**Locating the biaxial strain in the (0001) plane at which LaLuSc2O6 (P-3m1) attains a target effective hole mass**

For LaLuSc2O6 (P-3m1), we seek the biaxial strain in the (0001) plane that yields an effective hole mass of 1.965 mₑ to within 0.005 mₑ, by means of r2SCAN calculations in VASP. The settings considered here are limited to -0.5, 0, +0.5 and +1 %.

Starting at 0 %, we obtain 2.014 mₑ.

The value is too high. Since one run alone does not show which way to proceed, a further run is made at -0.5 %, which yields 1.968 mₑ. The target is reproduced within the tolerance, and the search terminates at this point.